Adjustment of share of Cd replaced by Mg toward a set band gap for ZnCd3Te4 (Cm)

The aim was to find the share of Cd replaced by Mg at which the band gap of ZnCd3Te4 (Cm) reached 1.52 eV, within 0.05 eV. Calculations with LDA in GPAW were used. All structures were taken from prior relaxations with PBEsol. Runs were possible only at 0, 33.3, 66.7 and 100 %.

The first run, at 66.7 %, gave 1.27 eV. One run below the target left the direction open, so the next was made at 100 %. It gave 1.54 eV. That met the target of 1.52 eV within the tolerance, which closed the search.